Which of 11 crystals of space group P3m1 has a minimum direct gap of 3.6 eV, within 0.1 eV? The minimum direct gap is calculated for one candidate at a time with AM05 in VASP 6.6.1. Earlier calculations provide the volume per atom of every candidate. The table shows them.

| candidate | volume per atom (Å³) |
|---|---|
| Ge3TeSeS | 22.505 |
| MgZn3O4 | 11.925 |
| CdPb2SeS2 | 24.592 |
| LuYO3 | 12.751 |
| Zn3GeO4 | 12.861 |
| Al2GaSb2As | 27.062 |
| SnC | 16.058 |
| NaLiSO | 16.873 |
| Cd3Se2S | 27.334 |
| Ga3AsP2 | 20.973 |
| Al4GaBN6 | 9.882 |

Earlier results on crystals of space group P3m1 give a trend. Where the volume per atom is larger, the minimum direct gap is mostly smaller. The choice of candidate follows it. The search starts with Zn3GeO4. The result is 1.0 eV. The result lies below the target. Next is Al4GaBN6, with a smaller volume per atom of 9.882 Å³. It gives 3.6 eV. Its value meets the target of 3.6 eV. This is the crystal that was looked for.